Locating the wanted band gap among crystals that contain tellurium

Among 10 crystals that contain tellurium, the workflow seeks one with a band gap within 0.060 eV of 0.379 eV, calculating the band gap with HSE03 in VASP for one candidate at a time. Crystal structures come from a prior relaxation with PBEsol. Each candidate is listed with its known mean atomic mass:

```
candidate     structure  mean atomic mass (u)
Ge6Te2Se3S           Cm                 80.00
PrTaTe           P4/nmm                149.82
Ge4Sn2Te3Se3         Cm                 95.64
CrAgTe2           P-3m1                103.77
PdPtTe4          P2_1/c                135.32
Zn2TeSe             R3m                 84.33
MgHg3Te4          P-43m                142.06
GeSnTe2              Cm                111.63
GaIn3Te4          I-42m                115.57
MgCd3Te2SeS        Pmm2                 90.97
```

Within crystals that contain tellurium, candidates with a higher mean atomic mass have mostly shown a smaller band gap in earlier results, which directs the selection. The search starts with PdPtTe4, whose band gap comes out as 0.000 eV. Since the value is too low, the next candidate is GaIn3Te4, whose mean atomic mass is lower (115.57 u). Result: 0.000 eV. The result lies below the target, so the search moves to a lower mean atomic mass. Ge4Sn2Te3Se3, at 95.64 u, gives 0.380 eV. With this crystal the target 0.379 eV is met, and the search ends after three runs.